For TiSi (Cmmm), the biaxial strain in the (010) plane yielding a maximum zone-centre phonon frequency without LO shift of 373 cm⁻¹ to within 2 cm⁻¹ is sought. PBEsol calculations with VASP 6.6.1 are used for this purpose. Runs could be performed at -1.6, -0.8, 0, +0.8 and +1.6 % only.

A value of 365 cm⁻¹ results from the initial calculation at 0 %.

Since the value is too low and its dependence on the setting is not yet known, a run at −0.8 % is added, giving 373 cm⁻¹. The result falls within the tolerance, and the search was terminated at this point.